The task here is to find the strain along [0001] under uniaxial stress that brings the density of ZnTe (wurtzite) to 5.76 g/cm³, with a tolerance of 0.01 g/cm³. The answer comes from calculations with PBEsol using VASP. Calculations are available only at the following settings: -3, -2, -1 and 0 %.

We start at -3 % and obtain 5.83 g/cm³. The value so far is too high. Since stretching a crystal usually lowers its density, the next setting should lie on the side this indicates, so we try -2 %. It gives 5.79 g/cm³. If we draw a straight line through the last two results, it meets the target near -1.2 %. We run at -1 %, the closest setting available, and obtain 5.76 g/cm³. This is within the tolerance of the target, so the search ends here.